We searched among 15 crystals of three elements for one with a minimum direct gap of 4.40 eV, within 0.20 eV, calculating the minimum direct gap of one candidate at a time with r2SCAN+D3(BJ) in VASP. The calculations started from structures that had been relaxed with r2SCAN.

For every candidate, the mean atomic mass had been known beforehand. The table below gave it.

\begin{tabular}{lr}
\hline
candidate & mean atomic mass (u) \\
\hline
K2SnI6 (P4/mnc) & 106 \\
CdSnO2 (P2\_1/m) & 66 \\
Al2InSb3 (Imm2) & 89 \\
InCuTe2 (I-42d) & 108 \\
Li2HCl (R-3m) & 13 \\
Zn5PbTe6 (P3m1) & 108 \\
BiSbSe3 (R3m) & 114 \\
SrMgO2 (Cmcm) & 36 \\
SrSnO3 (cubic perovskite) & 51 \\
InBP2 (R3m) & 47 \\
NaBiS2 (Fdd2) & 74 \\
Al2SiO5 (C2/c) & 20 \\
Al2AsP (P-4m2) & 40 \\
K2SnI6 (P2\_1/c) & 106 \\
CsCaBr3 (P6\_3/mmc) & 83 \\
\hline
\end{tabular}

Earlier data on crystals of three elements showed a higher mean atomic mass mostly paired with a smaller minimum direct gap. The next candidate was chosen with this in mind.

For the first candidate, K2SnI6 (P2_1/c), the calculation gave 1.17 eV.

The last value fell short of the target, so InBP2, with its lower mean atomic mass of 47 u, was calculated next, giving 0.47 eV.

Against expectation, InBP2 took the result further from the target. This showed that more than mean atomic mass was involved, and the search continued. Since the value was below the target, the search moved to a lower mean atomic mass with Li2HCl, at 13 u, which gave 4.68 eV.

The linear estimate from the last two runs was a mean atomic mass of about 15 u. Among the crystals left, Al2SiO5, at 20 u, was nearest, and its calculation gave 6.91 eV.

The rule of thumb failed for Al2SiO5, whose result moved away from the target. Since mean atomic mass evidently did not settle the matter alone, we carried on. Since the last result was too high, a candidate with a higher mean atomic mass was taken. For Al2AsP (40 u), 1.81 eV was obtained.

A straight line through the last two results put the target at a mean atomic mass of about 30 u. Of the remaining candidates, SrMgO2 came nearest, at 36 u, and gave 4.38 eV.

The result was within the tolerance of the target, which identified this crystal as the one sought.